This search determines the strain along [100] under uniaxial stress that gives Si2Ge (Cm) a uniaxial stress of -1.4 GPa within 0.3 GPa. Each run is a PET-MAD-S 1.6 calculation in UPET. No runs can be made at settings other than -2, -1, +1 and +2 %.

A first run at +2 % yields 2.7 GPa.
The value so far is too high. Since more stretching needs more tensile stress, the next setting is +1 %, which gives 1.3 GPa.
A linear estimate based on the last two runs gives roughly -0.9 %. The next run uses -1 %, nearest to that, and yields -1.4 GPa.
This run is within the tolerance. No further settings are tried.